Goal: find the share of As replaced by P at which AlAs (zinc blende) has a volume per atom of 20.0 Å³ within 0.1 Å³, using PET-OMAD-S+D3(BJ) calculations in UPET 0.3.1. Runs are possible only at 0, 25, 50, 75 and 100 %.

First run: 0 %, giving 22.2 Å³. Starting from an extreme setting gave a value that was too high. That leaves settings on one side only, and 25 % comes next, with a result of 21.6 Å³. Following a straight line through the last two runs leads to about 92 %. At 100 %, nearest to that, the result is 20.0 Å³. The target of 20.0 Å³ is met within the tolerance, and the search is complete after three runs.